## Which of the crystals that contain magnesium reaches a given maximum zone-centre phonon frequency without LO shift

Using HSE06 in VASP 6.6.1, we work through 10 crystals that contain magnesium, one at a time, in search of a maximum zone-centre phonon frequency without LO shift of 268 cm⁻¹ within 5 cm⁻¹. The table below lists the known mean atomic mass of every candidate.

```
candidate              mean atomic mass (u)
MgGeAs2 (I-42d)                          62
MgHgS2 (R-3m)                            72
Mg3HgTe4 (P-43m)                         98
MgO (rock salt)                          20
Mg2AlAgSe4 (I-42m)                       62
LiMg2AlSe4 (I-42m)                       50
Mg3CdTe4 (P-43m)                         87
CsMg4As2P (P4/mmm)                       51
CaMg2AsP (P3m1)                          39
MgInSb (half-Heusler)                    87
```

The choice follows a trend from earlier results for crystals that contain magnesium: where the mean atomic mass is higher, the maximum zone-centre phonon frequency without LO shift is mostly lower.

The search starts at LiMg2AlSe4, whose maximum zone-centre phonon frequency without LO shift is 366 cm⁻¹. Since the result is too high, the next candidate has a higher mean atomic mass. We choose Mg3CdTe4 (87 u) and obtain 270 cm⁻¹. The result matches the target within the tolerance, which identifies this crystal as the one sought.